We sought the isotropic strain at which the band gap of Si (diamond) reaches 0.52 eV within 0.01 eV, using PBEsol calculations in the unnamed plane-wave code. Calculations are available only at the following settings: -2, -1.5, -1, -0.5, 0, +0.5, +1, +1.5, +2 and +2.5 %.

The search started at 0 % with a result of 0.46 eV. This lies below the target. A second run at +2.5 %, needed to determine the direction of change, yields 0.59 eV.

The straight line through the last two points meets the target at roughly +1.15 %. We therefore ran +1 %, the nearest available setting, and obtained 0.52 eV. The tolerance is thus satisfied, and the search terminates after three runs.

For reference, all calculations are collected below in the sequence in which they were carried out.

| strain (%) | band gap (eV) |
|---|---|
| 0 | 0.46 |
| 2.5 | 0.59 |
| 1 | 0.52 |